# Screening of crystals of two elements for a target elastic constant C11

Of 10 crystals of two elements, one is sought whose elastic constant C11 comes to 52.0 GPa, within 5.0 GPa. Each candidate is calculated in turn with revPBE in GPAW 26.7.0.

From earlier calculations, the candidates have the following values of volume per atom:

| candidate | structure | volume per atom (Å³) |
|---|---|---|
| AlSb | wurtzite | 30.6 |
| GaAs | zinc blende | 24.5 |
| ScSb | rock salt | 26.0 |
| MgO | wurtzite | 12.5 |
| MgTe | wurtzite | 35.3 |
| Mg2Pt | antifluorite | 21.1 |
| PbSe | rock salt | 30.7 |
| TiCo | CsCl type | 13.6 |
| InAs | zinc blende | 30.2 |
| PbS | rock salt | 27.7 |

Among crystals of two elements, a larger volume per atom has mostly gone with a lower elastic constant C11 in earlier results, and the search uses this as a guide.

First comes AlSb. Its elastic constant C11 is 88.8 GPa. Too high, so the search moves to a larger volume per atom. The choice is MgTe, with 35.3 Å³, which gives 49.7 GPa. This is the crystal that was looked for, and the search stops here.